Calculations with PBEsol in GPAW were used to determine the biaxial strain in the (0001) plane for which Na3LiS4 (P3m1) reaches a mean nearest-neighbour distance of 2.4646 Å, within 0.0020 Å. The available runs are restricted to -2, -1, 0, +1 and +2 %, and intermediate settings were not computed.

A first calculation at 0 % yields 2.4840 Å. It is known that stretching a crystal usually moves its atoms apart. As the value so far is too high, the search turned to -2 %, where the result was 2.4653 Å. The result falls within the tolerance, so no further runs are needed. In total the search took two runs.